# Tuning the density of Ti2O3 (R-3c) by share of Ti replaced by Al

To find the share of Ti replaced by Al giving Ti2O3 (R-3c) a density of 3.87 g/cm³ (tolerance 0.03 g/cm³), a series of SevenNet-l3i5 calculations was run in SevenNet. Runs are limited to 0, 25, 50, 75 and 100 %.

The first run, at 0 %, gives 4.52 g/cm³. The first run used a setting at one end of the range, and its result was too high. Only settings on one side of it remain, so 25 % is run next. It gives 4.37 g/cm³. Direction correct, step insufficient. The next run at 50 % gives 4.19 g/cm³. A linear estimate from the last two points puts the target near 94 %. The run at 100 %, the closest available setting, gives 3.87 g/cm³. This meets the target of 3.87 g/cm³ within the tolerance, and the search stops here.